**Selecting from crystals that contain indium by Fermi velocity**

Using optB86b-vdW in VASP 6.6.1, we calculate the Fermi velocity of one candidate after another from 10 crystals that contain indium until one comes within 0.20 ×10⁵ m/s of 7.67 ×10⁵ m/s.

For each candidate, the mean nearest-neighbour distance is already known from previous calculations. These values are collected below.

| candidate | mean nearest-neighbour distance (Å) |
|---|---|
| InSe (rock salt) | 2.94 |
| InAgAuPd (P3m1) | 2.79 |
| LiIn (Fd-3m) | 2.97 |
| In3Pb (Cmmm) | 3.31 |
| InPd (CsCl type) | 2.84 |
| InNiCu2 (P4/mmm) | 2.63 |
| InS (NiAs type) | 2.84 |
| InSb (R-3m) | 3.05 |
| AlIn (Cmmm) | 3.08 |
| InC (P6_3/mmc) | 2.23 |

The choice is guided by earlier results for crystals that contain indium, in which those with a larger mean nearest-neighbour distance mostly have a higher Fermi velocity as well. For the first candidate, LiIn, the Fermi velocity comes out at 6.02 ×10⁵ m/s. That is too low, so the next candidate is a crystal with a larger mean nearest-neighbour distance: AlIn, whose mean nearest-neighbour distance is 3.08 Å. It gives 14.25 ×10⁵ m/s. The result is above the target. We therefore move to a smaller mean nearest-neighbour distance and take InSb (3.05 Å), which gives 9.78 ×10⁵ m/s. At this point the search stops. To fit, a crystal would need a mean nearest-neighbour distance somewhere between 2.97 Å and 3.05 Å, as the rule behind the search and the values obtained so far suggest. None of the untried candidates has a mean nearest-neighbour distance in that interval. The nearest value was 6.02 ×10⁵ m/s, for LiIn.